**Which of the crystals that contain aluminium has the wanted shear modulus**

Among 8 crystals that contain aluminium, a crystal with a shear modulus of 35.3 GPa, within 0.8 GPa, is sought. Each shear modulus comes from a PBEsol calculation in Quantum ESPRESSO 7.5, done one candidate after another. Each candidate's formation energy, known from earlier calculations, is given in the following table.

```
candidate          formation energy (eV/atom)
Al2O3 (Cmc2_1)                          -2.98
AlInS3 (R3c)                            -0.83
AlGa2SbP2 (P3m1)                        -0.28
AlGaAg2O4 (P-3m1)                       -1.65
AlIn2SbP2 (I-4m2)                       -0.21
Al4SbAs3 (Cm)                           -0.34
NbAlCu2 (Heusler)                       -0.08
TaAlNi2 (Heusler)                       -0.46
```

The choice is guided by earlier results for crystals that contain aluminium: those with a higher formation energy mostly have a lower shear modulus. TaAlNi2 is the first candidate. Its shear modulus is 60.6 GPa. Since the result is too high, AlIn2SbP2 is chosen for its higher formation energy (-0.21 eV/atom). It gives 28.8 GPa. A straight line through the last two results puts the target at a formation energy of about -0.26 eV/atom. Of those left, AlGa2SbP2 comes nearest (-0.28 eV/atom), and it gives 38.8 GPa. After three runs, no crystal matching the target of 35.3 GPa was found. The results and the search rule place the required formation energy between -0.28 eV/atom and -0.21 eV/atom. No remaining candidate lies in this interval. Closest so far: AlGa2SbP2, with 38.8 GPa.